The aim was to find the share of Se replaced by Te at which the lattice parameter a of WMoSe4 (single layer) reached 3.293 Å, within 0.010 Å. This was determined by calculations with Stillinger-Weber in LAMMPS. Only the settings 0, 25, 50, 75 and 100 % were open to calculation.

At 25 %, the starting point, the result was 3.356 Å. The value lay above the target. Since a single run gave no direction, a second was made at 0 %, giving 3.299 Å. With this value inside the tolerance, the search was complete after two runs.